## Controlling the volume per atom of GeTe (R3m) through the biaxial strain in the (11-20) plane

The question addressed here was at which biaxial strain in the (11-20) plane the volume per atom of GeTe (R3m) would equal 28.05 Å³ to within 0.07 Å³. It was answered with r2SCAN calculations in GPAW. The grid of settings comprised -1.6, -0.8, 0, +0.8 and +1.6 % only.

A first calculation was made at −1.6 % and gave 26.97 Å³. Because stretching a crystal usually gives it more volume, and the result up to that point was too low, −0.8 % was chosen next. It gave 27.32 Å³.

From the last two points, a linear estimate put the target at roughly +0.87 %. The closest setting, +0.8 %, was used next and gave 28.02 Å³. This met the target: at +0.8 %, the value was 28.02 Å³, after three runs in total.